Search for the thickness of a film with (11-20) faces that gives VInC2 (R3m) a target mean nearest-neighbour distance

The search concerns VInC2 (R3m): which thickness of a film with (11-20) faces gives a mean nearest-neighbour distance of 1.9219 Å, within 0.0010 Å? It is carried out with PET-OMat-S in UPET. Runs are restricted to the settings 5.1, 6.8, 8.5 and 10.2 Å.

At 5.1 Å, the first result is 1.9144 Å. The result from the first run, made at one end of the settings, is too low. The search is thus confined to one side, and 6.8 Å follows. The value obtained is 1.9222 Å. This result lies within the tolerance, so no further runs are needed. Total: two runs.